W5Si9Ge (Fmm2): which strain along [010] under uniaxial stress gives a volume per atom of 13.85 Å³, to within 0.01 Å³? Calculations with PBE in VASP 6.6.1 should answer this. The available settings are -2.4, -1.6, -0.8 and 0 %. No runs are possible between or beyond them.

At -2.4 % the result is 13.62 Å³. As the value is too low and stretching a crystal usually gives it more volume, the search moves to -0.8 %. This gives 13.77 Å³. A straight line through the last two runs reaches the target at about +0.05 %. Nearest available setting is 0 %, which gives 13.85 Å³. This is close enough to 13.85 Å³, so the search ends here, after three runs.